Problem: for Li2TaNbO6 (R3), which biaxial strain in the (0001) plane brings the volume per atom to 10.63 Å³ within 0.02 Å³? Each trial is a PBEsol calculation in VASP 6.6.1. Only the settings -1.6, -0.8, 0, +0.8 and +1.6 % can be used for runs.

The first run, at 0 %, gives 10.51 Å³. With the value too low and given that stretching a crystal usually gives it more volume, the search moves to +1.6 %. Result: 10.75 Å³. By a straight line through the last two runs, the target lies at about +0.80 %. Running +0.8 %, the closest available, yields 10.63 Å³. This lies within the tolerance, so the search ends after three runs.